# Screening crystals of three elements for a target longitudinal speed of sound

Calculations with PBEsol in the unnamed plane-wave code were run on one candidate at a time to find which of 15 crystals of three elements had a longitudinal speed of sound of 3.0 km/s, within 0.2 km/s.

Earlier calculations had already given volume per atom for every candidate. These values are listed below.

<table>
<tr><th>candidate</th><th>volume per atom (Å³)</th></tr>
<tr><td>RuOs3P8 (C2/m)</td><td>14.5</td></tr>
<tr><td>TaAl6W (P4/mmm)</td><td>15.2</td></tr>
<tr><td>CuRuMo2 (P4mm)</td><td>14.0</td></tr>
<tr><td>MgZn4O5 (Imm2)</td><td>11.8</td></tr>
<tr><td>AlGaBi2 (I-42d)</td><td>31.9</td></tr>
<tr><td>YTaN2 (P6_3/mmc)</td><td>11.8</td></tr>
<tr><td>In6AsN5 (P31m)</td><td>17.1</td></tr>
<tr><td>TaAlC2 (P4/mmm)</td><td>10.4</td></tr>
<tr><td>Cs3RbF4 (Pm-3m)</td><td>25.5</td></tr>
<tr><td>HfTiC (Cmmm)</td><td>14.4</td></tr>
<tr><td>BeTeO4 (I-4)</td><td>15.0</td></tr>
<tr><td>Pd3PtSe8 (R-3)</td><td>19.3</td></tr>
<tr><td>Hf2AlN (R-3m)</td><td>15.5</td></tr>
<tr><td>Hg3Te2S (P3m1)</td><td>31.3</td></tr>
<tr><td>PdPtSi2 (Pmc2_1)</td><td>14.7</td></tr>
</table>

Candidates were picked using a trend seen in earlier results for crystals of three elements, where those with a larger volume per atom mostly showed a lower longitudinal speed of sound.

The search began with TaAlC2, whose longitudinal speed of sound came out as 7.4 km/s. The result was above the target, so the next candidate had a larger volume per atom. This was Hg3Te2S (31.3 Å³), which gave 2.8 km/s. With a result within the tolerance around the target of 3.0 km/s, this crystal was taken as the match after two runs.